### Setting the lattice parameter a of TiSi2 (Fddd) by variation of share of Si replaced by Ge

The share of Si replaced by Ge giving a lattice parameter a of 4.83 Å ± 0.01 Å for TiSi2 (Fddd) is sought. Runs are made with PBEsol in GPAW. The available settings are limited to 0, 25, 50, 75 and 100 %.

At 100 %, 5.00 Å is obtained. 50 % was chosen next, because the first run, made at one end of the range, had given a value that was too high and left settings on only one side. It gave 4.88 Å. The linear estimate is about 29 %. Nearest setting: 25 %. Result: 4.82 Å. This meets the target of 4.83 Å within the tolerance. No further runs were made.